At which biaxial strain in the (0001) plane does the volume per atom of CsMgCl3 (P6_3/mmc) come to 29.786 Å³, within 0.040 Å³? We answer this with PBE calculations in VASP. Runs are possible only at -0.5, 0, +0.5 and +1 %.

The first result, at 0 %, is 30.058 Å³.

So far the result is too high, and stretching a crystal usually gives it more volume. The search therefore moves to -0.5 %, giving 29.781 Å³. This is close enough to the target, and the search ends after two runs.